**Pressure required for a target mean nearest-neighbour distance in In2PI (P3m1)**

Target: a mean nearest-neighbour distance of 2.7927 Å for In2PI (P3m1), within 0.0030 Å. Variable: pressure. Method: PBE+D3(BJ) in GPAW. Runs are available only at 0, 1.5, 3, 4.5 and 6 GPa.

Starting at 0 GPa, the calculation gives 2.8560 Å. Current result: too high. Because pressure usually brings the atoms closer together, the search moves to 3 GPa. Result: 2.8222 Å.

By a linear estimate the target lies at about 5.6 GPa. The next run is at the nearest available setting, 6 GPa: 2.7923 Å. The result lies within tolerance. Total: three runs.